### The maximum zone-centre phonon frequency without LO shift of PbS (rock salt) as a function of shear strain between [001] and [110]

Using PBE in the unnamed code, we looked for the shear strain between [001] and [110] at which the maximum zone-centre phonon frequency without LO shift of PbS (rock salt) comes to 45.76 cm⁻¹, allowing a deviation of 1.00 cm⁻¹. Calculations are available only at 0, +1.2, +2.4 and +3.6 %, so the answer is limited to these settings.

Starting at 0 %, we obtain 42.55 cm⁻¹. With the first run at an extreme setting giving too low a value, there was only one way to go, and +1.2 % was run next, giving 48.14 cm⁻¹. None of the available settings gives a result within the tolerance of the target. The target, 45.76 cm⁻¹, sits between the results at the adjacent settings 0 % and +1.2 %. The closer one is +1.2 %, at 48.14 cm⁻¹, and linear interpolation places the target at roughly +0.7 %.